Locating a crystal of required elastic constant C12 among crystals of space group R3m that contain sulfur

The task is to find, among 12 crystals of space group R3m that contain sulfur, one with an elastic constant C12 of 39.0 GPa ± 2.0 GPa. The candidates are calculated one after another with SevenNet-0 in SevenNet.

Earlier calculations give the following values of mean nearest-neighbour distance for the candidates.

```
candidate  mean nearest-neighbour distance (Å)
In2CS                                   2.2834
MoSn3TeS7                               2.5380
CuSbSO                                  2.2405
MgZn4S5                                 2.3665
LiGaS2                                  2.2741
CaMnS2                                  2.4901
BaPbSeS                                 3.1313
Mg4CdS5                                 2.4753
ZrSn3TeS7                               2.6148
MgPbSeS                                 2.7824
In4CdSb4S                               2.7737
YAgSO                                   2.4471
```

For crystals of space group R3m that contain sulfur, earlier results suggest that a larger mean nearest-neighbour distance usually comes with a lower elastic constant C12, so the choice follows that trend.

The first candidate is YAgSO. Its elastic constant C12 comes out as 72.1 GPa. The value is too high. Moving to a larger mean nearest-neighbour distance, we calculate In4CdSb4S, whose mean nearest-neighbour distance is 2.7737 Å, and obtain 29.0 GPa. A linear estimate places the target near a mean nearest-neighbour distance of 2.6979 Å. The next candidate is ZrSn3TeS7 (2.6148 Å), the closest of those remaining, with a result of 19.8 GPa. The result for ZrSn3TeS7 departs from the expected trend and takes the value away from the target, so the mean nearest-neighbour distance cannot be all that matters. The search continues. A candidate with a smaller mean nearest-neighbour distance should bring the value up. The next one is Mg4CdS5, whose mean nearest-neighbour distance is 2.4753 Å, and it gives 39.1 GPa. After four runs, Mg4CdS5 is found to meet the target with 39.1 GPa.